**A target formation energy among crystals that contain boron**

Which of 13 crystals that contain boron has a formation energy of -0.25 eV/atom, within 0.04 eV/atom? We calculate the formation energy for one candidate at a time with LDA in the unnamed code.

We already have the mean atomic mass for all candidates. The table lists it.

```
candidate,structure,mean atomic mass (u)
B4SbN3,Pmm2,26
Ga2BSb3,Cc,86
Fe3OsB8,Amm2,37
Fe3CoB2,Fmm2,41
FeCoPdPtB4,Pm,57
Al2B4PN5,P3m1,17
Sc3B5N8,P3m1,19
NbV2B3,I4/mmm,38
Al2InBAs4,R3m,60
Al3B5N8,P3m1,15
B2AsN,P-6m2,28
FeCoPdPtB4,P1,57
Al2InBSb4,R3m,83
```

A guide for crystals that contain boron: when the mean atomic mass is higher, the formation energy is mostly higher. Earlier results show this.

The first calculation, for Fe3OsB8, gives a formation energy of -0.33 eV/atom. That is too low. So we take a crystal with a higher mean atomic mass: Fe3CoB2, at 41 u. It gives -0.40 eV/atom. The result for Fe3CoB2 moved away from the target, against the rule of thumb. So mean atomic mass is not all that counts. The search goes on. Since the value is too low, the next candidate has a higher mean atomic mass. That is FeCoPdPtB4 (P1), with 57 u. Its result is -0.27 eV/atom. This crystal fits. No further candidate is needed.